## Tuning the minimum direct gap of AlN (rock salt) through the strain along [110] under uniaxial stress

At which strain along [110] under uniaxial stress does the minimum direct gap of AlN (rock salt) come to 5.928 eV, within 0.006 eV? Calculations with WC in FLEUR answer this. The geometries come from an earlier relaxation with HSE06. No values are stored for settings other than -3, -2, -1 and 0 %.

The search opens with a run at 0 %, which gives 5.815 eV.

With the first run at an extreme setting and a result below the target, there is no room to go further out. The search continues with -1 % and obtains 5.864 eV.

By a linear estimate from the last two runs, the target lies at about -2.3 %. Running at -2 %, the nearest available setting, gives 5.906 eV.

The last step went the right way but not far enough, so the next run goes further, to -3 %. It gives 5.927 eV.

With the target of 5.928 eV met within the tolerance, the search ends.